Task: find the share of Te replaced by S that brings the lattice parameter a of CdTe (zinc blende) to 6.460 Å (tolerance 0.030 Å). Method: PET-MAD-S 1.6, program: UPET. Admissible settings: 0, 25, 50, 75 and 100 %. No intermediate values can be computed.

The search begins at 75 %, where the value is 6.046 Å. This is too low. One run does not show which way to go, so a second run is made at 100 %. It gives 5.877 Å.

The linear estimate from the last two runs is about 14 %. The next run is at the nearest setting, 25 %, and gives 6.388 Å. The step was in the right direction but too small. At 0 %, further along, the value is 6.555 Å. No setting meets the tolerance. The target 6.460 Å lies between the results for 0 % and 25 %, which are neighbours, but neither result is close enough. The closest is 25 %, with 6.388 Å. A straight line between the two results reaches the target at about 14 %.